### Density of states near the Fermi level of Ti2Te3S (single layer) as a function of biaxial strain in its plane

We want the biaxial strain in its plane at which Ti2Te3S (single layer) has a density of states near the Fermi level of 0.58 states/eV per atom, give or take 0.01 states/eV per atom. I used PBEsol in Quantum ESPRESSO to find it. The runs are limited to -3, -1.5, 0 and +1.5 %.

The first run, at 0 %, gives 0.63 states/eV per atom. This is too high. I needed a second point to see the direction. At +1.5 % I get 0.59 states/eV per atom. That result meets the target within the tolerance. No further runs are needed.